### Which of the films with (0001) faces has the ionisation energy I need

The question is which of 13 films with (0001) faces has an ionisation energy of 8.2 eV, within 0.1 eV. I calculated candidates one at a time using HSE06@PBE in GPAW. Structure relaxation was done earlier with PBEsol, and I kept those structures here.

The band gap of each candidate is already known from earlier calculations, and I list it in the table below.

| candidate | crystal structure | film | band gap (eV) |
|---|---|---|---|
| LiNbO3(0001) | R-3 | 9.5 Å | 6.0 |
| GaInO3(0001) | R-3 | 4.7 Å | 2.9 |
| Al2O3(0001) | R-3c | 4.3 Å | 5.1 |
| CO2(0001) | P3_221 | 6.1 Å | 7.3 |
| Lu2S3(0001) | R-3c | 12.0 Å | 3.3 |
| Ga2Se3(0001) | P6_122 | 9.6 Å | 2.1 |
| Y2O3(0001) | R-3c | 5.0 Å | 3.5 |
| Bi2O3(0001) | R-3c | 9.2 Å | 3.2 |
| SiSn(0001) | P6_3/mmc | 6.9 Å, H-capped | 1.3 |
| Ga2O3(0001) | R-3c | 11.2 Å | 4.6 |
| Rh2O3(0001) | R-3c | 9.2 Å | 1.7 |
| Si15P2N18(0001) | – | 7 Å, P at the surface | 2.8 |
| Ga3NO3(0001) | P6_3/m | 4.7 Å | 2.1 |

In earlier results for films with (0001) faces, the ionisation energy is mostly higher when the band gap is larger. This trend guides the choice. I started with Ga2Se3(0001), which gives 6.3 eV. Below the target, so I went to a larger band gap. Ga2O3(0001) (4.6 eV) gives 8.2 eV. This is the crystal I was looking for, so the search ends here.